# Identifying, among crystals that contain sulfur, a crystal of given Young's modulus

Which of 11 crystals that contain sulfur has a Young's modulus of 19.7 GPa, within 2.0 GPa, is determined by calculating the Young's modulus of one candidate at a time with MACE-MPA-0 in MACE 0.3.16.

Earlier calculations give the following values of volume per atom for the candidates.

| candidate | structure | volume per atom (Å³) |
|---|---|---|
| Ga2Cu2TeS3 | C2 | 21.3 |
| Hf2SN | Pmm2 | 14.8 |
| MgZnSiS4 | Imma | 19.0 |
| Ga2SiS | I-42d | 21.9 |
| Li8Se3S | Pm-3m | 17.7 |
| Cd4Te2SeS | C2/m | 25.5 |
| Ca4Se3SO12 | Pm | 14.8 |
| SnS2 | I-42d | 29.7 |
| K4SeS4 | P-43m | 31.8 |
| Cd4TeSeS2 | C2/m | 23.5 |
| Zn3TeSeS | Imm2 | 24.4 |

Within crystals that contain sulfur, earlier results associate a larger volume per atom mostly with a lower Young's modulus, which guides the choice.

For the first candidate, Ca4Se3SO12, the Young's modulus comes out as 73.8 GPa. With the value too high, the next choice is Ga2Cu2TeS3, whose volume per atom of 21.3 Å³ is larger. The calculation gives 67.9 GPa. As the result lies above the target, Cd4Te2SeS is chosen next for its larger volume per atom of 25.5 Å³. It yields 50.6 GPa. The result is too high. The next candidate therefore has a larger volume per atom: SnS2, at 29.7 Å³, which gives 18.4 GPa. This meets the target within the tolerance, and the crystal sought is thus identified.